Here 8 crystals that contain gallium are searched for a Fermi velocity of 3.559 ×10⁵ m/s, within 0.200 ×10⁵ m/s. revPBE runs in GPAW 26.7.0 take them one after another. These calculations used structures already relaxed with PBEsol.

Candidates with their known mean atomic mass:

| candidate | structure | mean atomic mass (u) |
|---|---|---|
| GaAlSb2 | R-3m | 85 |
| GaCuSO | P3m1 | 45 |
| Ga2TeSe | R-3m | 87 |
| AlGaSbN | Pmm2 | 58 |
| VGaGeC | R3m | 51 |
| AlGaCo2 | P4/mmm | 54 |
| TaGaGeC | R3m | 84 |
| GaCuSeO | R3m | 57 |

Earlier results for crystals that contain gallium show that a higher mean atomic mass mostly goes with a higher Fermi velocity. This guides the choice.

First up: TaGaGeC. Result: 4.468 ×10⁵ m/s. To bring the value down, the next candidate has a lower mean atomic mass: AlGaSbN (58 u). It returns 7.635 ×10⁵ m/s. Against the tendency, AlGaSbN landed further from the target. Clearly mean atomic mass alone does not decide. To bring the value down, the next candidate has a lower mean atomic mass: GaCuSO (45 u). It returns 3.603 ×10⁵ m/s. This is the crystal that was looked for.